The aim is to find which of 8 crystals that contain titanium has a mean nearest-neighbour distance of 2.549 Å, within 0.020 Å. The mean nearest-neighbour distance is calculated for one candidate at a time with SevenNet-0 in SevenNet.

The following table gives the known mean atomic mass of each candidate.

| candidate | mean atomic mass (u) |
|---|---|
| LaTiO3 (I4/mcm) | 47.0 |
| Sr3Hf2TiO9 (P-3m1) | 54.1 |
| Ca6TiO8 (Fm-3m) | 27.8 |
| MgTiO3 (R-3c) | 24.0 |
| Ti3AlO6 (R3) | 26.7 |
| TiNbGe4 (F222) | 71.9 |
| YTiO3 (R-3c) | 37.0 |
| TiCo3 (Cu3Au type) | 56.2 |

For crystals that contain titanium, earlier results show that a higher mean atomic mass mostly goes with a larger mean nearest-neighbour distance, and the choice of candidates followed this trend. For the first candidate, Ti3AlO6, the result is 1.954 Å. This is too low, so a crystal with a higher mean atomic mass is next: TiNbGe4, whose mean atomic mass is 71.9 u. It gives 2.680 Å. Too high, so a crystal with a lower mean atomic mass is tried: TiCo3, at 56.2 u, which gives 2.546 Å. The result matches the target of 2.549 Å within the tolerance, so this crystal is the one sought.